One candidate at a time, PBEsol calculations in the unnamed code give the mean nearest-neighbour distance of 12 crystals that contain boron, until one reaches 2.28 Å within 0.02 Å.

The mean atomic mass of each candidate is already known:

| candidate | structure | mean atomic mass (u) |
|---|---|---|
| Ga2B3As5 | R3m | 55 |
| TaB | Cmcm | 96 |
| Al4GaB7N12 | P3m1 | 18 |
| BaGaBO3F2 | P-62c | 38 |
| Tl2BC2 | I4/mmm | 89 |
| Sc2InBN4 | R-3m | 34 |
| Mg4CoNiIr10B4 | P4/m | 109 |
| LaCd2Ru2B | P4/mmm | 96 |
| ScB2N3 | Cmc2_1 | 18 |
| MoB4 | Immm | 28 |
| ZrB2 | P6/mmm | 38 |
| InBPN | R3m | 43 |

Among crystals that contain boron, a higher mean atomic mass has mostly gone with a larger mean nearest-neighbour distance in earlier results. The search uses this as a guide.

The mean nearest-neighbour distance of Sc2InBN4, the first candidate, comes out as 2.13 Å.

To raise the result, Ga2B3As5 is chosen for its higher mean atomic mass of 55 u. It gives 2.14 Å.

The value is below the target. A candidate with a higher mean atomic mass, Tl2BC2 at 89 u, gives 1.87 Å.

The rule of thumb fails for Tl2BC2, whose result moved away from the target. So the mean atomic mass alone does not determine the outcome. The search continues. To raise the result, Mg4CoNiIr10B4 is chosen for its higher mean atomic mass of 109 u. It gives 2.28 Å.

This is within tolerance of the target, 2.28 Å, so this crystal is the one sought. The search took four runs.